The aim is the thickness of a film with (110) faces at which AlP (zinc blende) has an ionisation energy of 6.05 eV (tolerance 0.02 eV). Runs were done with PBEsol in VASP. The input structures are PBE-relaxed. There are no runs outside 3.9, 7.8, 11.7 and 15.6 Å, so intermediate settings cannot be checked.

The initial calculation at 15.6 Å gives 5.71 eV.

Result of the first run is too low, and it was taken at the outermost setting. The search therefore continues on the only side left, with 11.7 Å, giving 5.72 eV.

The change was in the right direction but too small. A run at 7.8 Å gives 5.77 eV.

That step went the right way but not far enough, so next is 3.9 Å: 6.06 eV.

That is within the tolerance of the target, so the search stops here after four runs.